Which share of Br replaced by Cl gives Cs2Mg2I3Br3 (Pm) a band gap of 3.55 eV, to within 0.01 eV? PBEsol runs in GPAW settle this. The accessible settings are limited to 0, 33.3, 66.7 and 100 %.

Starting at 0 %, the result is 3.51 eV. Since the first run sat at one end of the range and came out too low, only the settings on the opposite side are left. 66.7 % is next and gives 3.70 eV. The target lies between the results at 0 % and 66.7 %, so the next run is at 33.3 %. It gives 3.55 eV. The target 3.55 eV is met within the tolerance, and the search ends.